Adjusting biaxial strain in the (001) plane to reach a chosen volume per atom in Ba2CaTi3O9 (P4/mmm)

Goal: a volume per atom of 12.865 Å³ (tolerance 0.010 Å³) for Ba2CaTi3O9 (P4/mmm), by adjusting the biaxial strain in the (001) plane. Method: PBE in Quantum ESPRESSO 7.5. Only the settings 0, +0.5, +1 and +1.5 % are open to me for calculations.

I began with a run at 0 %, which gave 12.611 Å³. So far the result is too low. It is known that stretching a crystal usually gives it more volume. On that basis I continued with +0.5 %, which gave 12.694 Å³.

The linear estimate from the two latest runs is +1.53 %. Taking the nearest setting, +1.5 %, I obtained 12.866 Å³. The result lies within the tolerance of the target, so no further runs are needed.